The question is which of 14 crystals of three elements has a band gap of 0.951 eV, within 0.200 eV. The band gap was calculated for one candidate at a time, with PBE0@PBE in GPAW. The geometries used here come from an earlier relaxation with r2SCAN.

Below, the candidates are listed with their mean atomic mass, known in advance.

```
candidate	mean atomic mass (u)
In2AsP (Cm)	83.9
CsAlS2 (C2/c)	56.0
Sr3Si2Sb4 (C2/c)	89.6
Ca2PI (R-3m)	59.5
AlIn2As3 (Imm2)	80.2
YOF (R-3m)	41.3
AgAsO3 (R3m)	46.2
CsPbI3 (cubic perovskite)	144.2
AgPO3 (R3m)	37.4
Ge3Te2Se (P-3m1)	92.0
KHF2 (I4/mcm)	19.5
WMoO6 (Imma)	47.0
KCdF3 (cubic perovskite)	41.7
TaNO (C2/m)	70.3
```

For crystals of three elements, previous results indicate that the mean atomic mass and the band gap tend to move in opposite directions: where the mean atomic mass is higher, the band gap is mostly smaller. This informs the order of candidates.

The first candidate is WMoO6, with a calculated band gap of 2.397 eV. The value is too high. Moving to a higher mean atomic mass, the next candidate was Ca2PI, with 59.5 u, and it gave 3.235 eV. This result for Ca2PI runs against the expected trend, so the mean atomic mass cannot be relied on entirely. Since the result is above the target, I chose a crystal with a higher mean atomic mass, namely Sr3Si2Sb4 (89.6 u), which gave 1.653 eV. Draw a straight line through the last two points. It reaches the target at a mean atomic mass of roughly 103.0 u. Ge3Te2Se, at 92.0 u, is the closest match left. It gives 1.027 eV. This crystal is accordingly the one that was being looked for, and no further candidates need to be examined.